# What strain along [010] under uniaxial stress gives Ga7InSe4S4 (Cm) the mean nearest-neighbour distance we want?

The question here is which strain along [010] under uniaxial stress brings the mean nearest-neighbour distance of Ga7InSe4S4 (Cm) to 2.4386 Å, within 0.0006 Å. We answer it with PBE+D3 calculations in SIESTA. Runs are possible at -2, -1, 0, +1 and +2 %, and at no other settings.

The search opens at 0 %, with a result of 2.4351 Å.

The value so far is too low. Since stretching a crystal usually moves its atoms apart, the next setting to try is +2 %, which gives 2.4388 Å.

That is within the tolerance, so the search ends here after two runs.